# A search over pressure for a chosen lattice parameter c of Ga3Pt5 (Cmmm)

Calculations with PBE in GPAW were used to determine at which pressure the lattice parameter c of Ga3Pt5 (Cmmm) came to 3.9244 Å, within 0.0040 Å. Runs were possible at 0, 5, 10 and 15 GPa and at no intermediate or further settings.

The first value obtained, at 0 GPa, was 4.0061 Å. The value so far was too high. Since pressure usually shortens the lattice parameters, the next run used 10 GPa, which gave 3.9483 Å. A straight line through the last two runs reached the target at about 14.1 GPa. The nearest available setting was 15 GPa, which gave 3.9239 Å. Since this fell within the tolerance, the search stopped after three runs.